We now ask which of 11 crystals that contain phosphorus has a minimum direct gap of 1.1 eV, within 0.1 eV. The minimum direct gap is calculated with HSE06@PBE in GPAW 26.7.0, one candidate at a time. Before these calculations, the structures were relaxed with a different method, PBEsol. For every candidate the mean atomic mass is known in advance, as listed below.

\begin{tabular}{lrr}
\hline
candidate & structure & mean atomic mass (u) \\
\hline
NaP2HO6 & R32 & 18.19 \\
CaLiP & P-62m & 26.00 \\
B3PN2 & I-4m2 & 15.24 \\
Ga2InAsP2 & P3m1 & 65.19 \\
Al3SbAsP & Cm & 51.43 \\
GaIn3AsP3 & Pmm2 & 72.75 \\
BeSnP2 & I-42d & 47.42 \\
SrAgPO4 & Cmcm & 41.49 \\
NaLi5P2 & P3m1 & 14.95 \\
Li16Ta2P8O & R-3 & 27.29 \\
AlGa5In2P8 & P3m1 & 53.31 \\
\hline
\end{tabular}

In earlier results for crystals that contain phosphorus, crystals whose mean atomic mass is higher mostly have a minimum direct gap that is smaller. This gives us a reasonable order in which to try the candidates.

1. We begin with Ga2InAsP2, which gives 1.4 eV.
2. Since the value is too high, the next candidate should have a higher mean atomic mass. We take GaIn3AsP3, with 72.75 u, which gives 1.2 eV.

With this, the target of 1.1 eV is met, and the search among the crystals ends.